## Setting the mean nearest-neighbour distance of CaMgGe (half-Heusler) by biaxial strain in the (111) plane

This search finds the biaxial strain in the (111) plane that gives CaMgGe (half-Heusler) a mean nearest-neighbour distance of 2.88 Å, within 0.01 Å. Each run is a SevenNet-0 calculation in SevenNet 0.13.0. Only the settings -3, -2, -1 and 0 % can be computed.

The search starts at 0 %, which gives 2.94 Å. So far the result is too high. Because stretching a crystal usually moves its atoms apart, the search moves to -2 %. The result there is 2.90 Å. The linear estimate from the last two runs is about -3.0 %. The closest setting available is -3 %, which gives 2.88 Å. That result meets the target of 2.88 Å within the tolerance. The search stops after three runs.

All runs described above are listed below in the order they were made.

```
strain (%),mean nearest-neighbour distance (Å)
0,2.94
-2,2.90
-3,2.88
```